We determine the biaxial strain in the (100) plane for which the minimum direct gap of Ge2Bi2Te5 (Cm) equals 0.311 eV within 0.005 eV, and we do so by running PBE calculations in GPAW. Our runs are limited to the settings -2, -1, 0, +1 and +2 %.

The first run, at 0 %, gives 0.360 eV. We are above the target but cannot yet tell which way to go, so we run at +2 % as well. This gives 0.314 eV. The search stops here, with two runs in total, because this value matches 0.311 eV closely enough.